Among 14 crystals that contain gallium, we seek one whose formation energy is -1.5564 eV/atom, to within 0.0600 eV/atom. Runs in UPET with PET-OMat-S+D3(BJ) give the formation energy candidate by candidate. Each candidate already has a calculated volume per atom. The values are these:

| candidate | volume per atom (Å³) |
|---|---|
| AlGaIn2N4 (P1) | 13.283 |
| Sc5GaInN7 (Cm) | 11.221 |
| Ga3InS4 (Cm) | 22.490 |
| AlGaSbP (Pmm2) | 24.309 |
| AlGaCl6 (C2) | 22.825 |
| AlGa3S6 (Cm) | 18.864 |
| AlGa2BAs4 (Pm) | 20.365 |
| Ga4Te2SeS (Cm) | 26.413 |
| AlGa4In3Te8 (P3m1) | 31.790 |
| Al4GaSb5 (R3m) | 29.077 |
| Al2Ga5InAs8 (Cm) | 23.564 |
| Al2Ga3Sb5 (R3m) | 28.952 |
| Al2Ga2BP5 (R3m) | 18.439 |
| ScAl2GaIn2N6 (Cm) | 12.860 |

The choice follows a trend seen in earlier results for crystals that contain gallium. Those with a larger volume per atom mostly have a higher formation energy.

1. For Al2Ga3Sb5, the first candidate, the calculation gives -0.0742 eV/atom.
2. The result exceeds the target. We move to a smaller volume per atom and pick Sc5GaInN7 (11.221 Å³), which gives -1.5010 eV/atom.

This crystal meets the target of -1.5564 eV/atom. The search ends after two runs.